Biaxial strain in the (0001) plane and the band gap of GaAl3As4 (R3m)

Calculations with HSEsol in VASP were run to find the biaxial strain in the (0001) plane that brings the band gap of GaAl3As4 (R3m) to 1.797 eV, within 0.020 eV. With PBEsol, the crystal structures had been relaxed prior to the calculations reported here. At present, runs can be set up at -3, -2, -1 and 0 % only.

The first run, at -1 %, gives 1.903 eV. Since the value is too high and the direction is not yet known, a second run follows at 0 %, giving 1.988 eV. From a linear estimate through the last two runs, the target lies at about -2.2 %. The closest setting, -2 %, gives 1.793 eV. Since the result falls within the tolerance of the target, the search ends.